Question: at which strain along [110] under uniaxial stress does Fe (fcc) reach a Fermi velocity of 4.047 ×10⁵ m/s, to within 0.010 ×10⁵ m/s? The answer comes from MS-B86bl calculations run in VASP. The available runs cover -1.5, -1, -0.5 and 0 %, and nothing in between or beyond.

At 0 %, the first result is 3.483 ×10⁵ m/s. At the end of the range, the first run gave a value that is too low. That leaves settings on one side only. Next is -1 %, which gives 4.067 ×10⁵ m/s. With the target between the values at -1 % and 0 %, the next run goes to -0.5 % and comes out at 4.040 ×10⁵ m/s. That is within the tolerance, so the search stops here. By interpolation between runs, the setting for exactly 4.047 ×10⁵ m/s is about -0.630 %.